Selecting a crystal by elastic constant C11 among crystals of three elements

Here, 10 crystals of three elements are candidates, and the task is to find one whose elastic constant C11 is 316 GPa, within 10 GPa. Elastic constant C11 is calculated for each in turn with PET-MAD-S 1.6 in UPET 0.3.1.

Each candidate's mean nearest-neighbour distance, known from earlier calculations, is given in the following table.

| candidate | structure | mean nearest-neighbour distance (Å) |
|---|---|---|
| HfZn3Ga3 | R-3m | 2.768 |
| LaYSi | I4/mmm | 3.080 |
| Si3SnC4 | P-43m | 1.945 |
| GaIn2Sb3 | P3m1 | 2.743 |
| ScZrN2 | R-3m | 2.271 |
| Hf5C2N3 | I4/mmm | 2.265 |
| CdSiAs2 | P3m1 | 2.407 |
| ZnSiBi2 | R3m | 2.687 |
| KTlI2 | P-3m1 | 3.534 |
| MgZnSe2 | P3m1 | 2.487 |

Guiding the choice here is a trend from earlier results for crystals of three elements, in which a larger mean nearest-neighbour distance mostly comes with a lower elastic constant C11.

1. First, ScZrN2 is calculated, giving 416 GPa.
2. Since the result is too high, MgZnSe2 is chosen for its larger mean nearest-neighbour distance (2.487 Å). It gives 83 GPa.
3. Too low. Next comes CdSiAs2, whose mean nearest-neighbour distance is smaller at 2.407 Å, and it gives 83 GPa.

After three runs, no crystal matching the target of 316 GPa was found. The results and the search rule place the required mean nearest-neighbour distance between 2.271 Å and 2.407 Å. No remaining candidate lies in this interval. Closest so far: ScZrN2, with 416 GPa.